Among 15 crystals that contain oxygen, one with a band gap of 1.58 eV, within 0.10 eV, is sought. Calculations with PBE in VASP 6.6.1 are run one candidate at a time.

The formation energy of every candidate is known from earlier calculations. We list them below.

```
candidate,formation energy (eV/atom)
HfSi2SnO8 (P-4),-2.56
RbZn2BBr2O3 (R32),-1.79
HfTi2SnO8 (P2),-2.80
MgZn2Hg2O5 (C2/m),-1.02
MgZnSn2O4 (Pmmm),-1.22
TiTa2NbO8 (Pmmm),-2.71
La2MgO4 (I4/mmm),-3.18
LaGa2BO6 (R32),-2.02
CdCo3O4 (P3m1),-0.71
SrHfO3 (P4/mbm),-3.40
LiTa2AgO6 (Cmmm),-2.31
Lu2Y2S5O (C2),-2.23
TaGaSn2O6 (P4/mmm),-1.83
InSbTe2O2 (Cmmm),-0.61
ScAlIn2O4 (P-3m1),-2.25
```

For crystals that contain oxygen, earlier results link the formation energy and the band gap. A higher formation energy mostly means a smaller band gap. The choice of candidates follows this rule.

1. The first candidate is LaGa2BO6. Its band gap comes out at 1.17 eV.
2. This is under the target. Next is ScAlIn2O4, with a lower formation energy of -2.25 eV/atom. The result is 0.00 eV.
3. The result for ScAlIn2O4 moved away from the target, against the rule of thumb. So the formation energy is not all that counts. The search goes on. Since the value is too low, we move to a lower formation energy. The candidate is La2MgO4 (-3.18 eV/atom), which gives 2.50 eV.
4. Joining the last two results by a straight line points to a formation energy near -2.84 eV/atom. HfTi2SnO8 is nearest among those left, with -2.80 eV/atom, and gives 3.05 eV.
5. Against the rule of thumb, HfTi2SnO8 gives a value further from the target. The formation energy does not tell the whole story. We continue. Since the value is too high, we move to a higher formation energy. The candidate is LiTa2AgO6 (-2.31 eV/atom), which gives 1.65 eV.

This matches the target of 1.58 eV. The search stops with this crystal.